Goal: an electron affinity of 5.67 eV for SnSeS (single layer), within 0.01 eV, by adjusting the strain along the line at right angles to a shortest lattice vector under uniaxial stress. Calculations: rev-vdW-DF2, CP2K. Runs are possible at 0, +0.75, +1.5 and +2.25 % and at no other settings.

I began with 0 % and got 5.57 eV. Since the starting setting was already an extreme one and the result was too low, I could only move in one direction. The next run, with +0.75 %, gives 5.61 eV. Right direction, not far enough yet. Next is +2.25 %, giving 5.67 eV. With 5.67 eV at +2.25 %, the target of 5.67 eV is met. I needed three runs.